**Which of the crystals of four elements reaches the wanted mean nearest-neighbour distance?**

Among 10 crystals of four elements, we look for a mean nearest-neighbour distance of 3.01 Å within 0.04 Å, running rev-vdW-DF2 calculations in VASP for one candidate at a time. The table below lists the mean atomic mass of each candidate, which is already known.

| candidate | mean atomic mass (u) |
|---|---|
| GeBi2As2I2 (R-3m) | 127.7 |
| Zn3Cu2Cl2O4 (I4/mmm) | 41.6 |
| ZnCu2SnO4 (I4mm) | 46.9 |
| Ti2PtTe4Se2 (P3m1) | 106.6 |
| TiNbTeSe3 (P3m1) | 84.2 |
| ZrTaSe2S2 (Pm) | 82.4 |
| VInP2Cl2 (Pm) | 49.8 |
| Ga2B2PN3 (P-6m2) | 29.3 |
| MgCuSn2H6 (Amm2) | 33.1 |
| Ge2BiSb3Se8 (R3m) | 96.5 |

For crystals of four elements, earlier results show that the mean nearest-neighbour distance mostly rises with the mean atomic mass, with a higher mean atomic mass giving a larger mean nearest-neighbour distance. This steers the search.

The search begins with Ge2BiSb3Se8. Its mean nearest-neighbour distance is 2.81 Å.

The result is too low, so we move to a crystal with a higher mean atomic mass: Ti2PtTe4Se2, with 106.6 u. It gives 2.66 Å.

Ti2PtTe4Se2 does not follow the rule of thumb: its result moves away from the target. Other factors besides mean atomic mass play a part, and we keep searching. We are below the target and move to a higher mean atomic mass: GeBi2As2I2, at 127.7 u, yields 2.99 Å.

This crystal is the one the search looks for, so it ends here.